**Finding the thickness of a film with (110) faces that gives AlAs (zinc blende) a target ionisation energy**

At what thickness of a film with (110) faces does AlAs (zinc blende) reach an ionisation energy of 5.622 eV, to within 0.002 eV? To find out, we run r2SCAN calculations in VASP 6.6.1 at several settings. Calculations are possible at 4, 8, 12.1 and 16.1 Å, and at no other settings.

The first run, at 8 Å, gives 5.663 eV. This is too high. To find out which way the value moves, we make a second run at 4 Å and get 5.950 eV. Wrong direction. On the other side, at 12.1 Å, the run gives 5.621 eV. That is close enough to 5.622 eV, and the search ends after three runs.